### Target ionisation energy in sheets that contain zirconium

Target: an ionisation energy of 7.18 eV, within 0.04 eV. Candidates: 13 sheets that contain zirconium. Method: PBE0@PBE in GPAW, one candidate at a time. The crystal structures were relaxed with PBE+D3(BJ) before these calculations.

Below is the band gap for each candidate. These values come from earlier calculations.

| candidate | form | band gap (eV) |
|---|---|---|
| ZrHf2Se6 | 3 layers | 1.76 |
| ZrMo2O8 | 2 layers | 5.68 |
| ZrHf3Se4S4 | single layer | 2.21 |
| Zr3Se2S4 | single layer | 2.26 |
| Zr3HfSe8 | 3 layers | 1.74 |
| ZrHfSeS3 | 2 layers | 2.28 |
| ZrHf3S8 | single layer | 2.78 |
| Zr2HfSe6 | 2 layers | 1.77 |
| Zr2Se3S | 2 layers | 1.86 |
| ZrHf2S6 | 2 layers | 2.63 |
| ZrS2 | single layer | 2.75 |
| ZrHfSe2S2 | single layer | 2.11 |
| ZrHfSe4 | 2 layers | 1.75 |

Among sheets that contain zirconium, a larger band gap mostly goes with a higher ionisation energy. Earlier results show this, and the search uses it.

First candidate: ZrMo2O8. Result: 10.38 eV.

This is too high. So a crystal with a smaller band gap is next: ZrHf2S6, with 2.63 eV. It gives 7.20 eV.

This is the one that was looked for. The search stops after two runs.